Setting the pressure to reach a wanted minimum direct gap for CaSnO3 (R-3)

Here is a search problem. For CaSnO3 (R-3), at which pressure does the minimum direct gap come to 3.769 eV within 0.020 eV? The runs use PBE in GPAW. A relaxation with PBEsol provided the crystal structures for these calculations. Only the settings 0, 3, 6, 9 and 12 GPa are open to us, so we work with these.

As a starting point we take 3 GPa, which gives 3.591 eV. The result falls short, and we do not yet know which way to move. Trying 6 GPa gives 3.690 eV. A linear estimate from the last two runs puts the target at roughly 8.4 GPa. The nearest setting we can use is 9 GPa, which gives 3.778 eV. That is within the tolerance of the target, so no further runs are needed.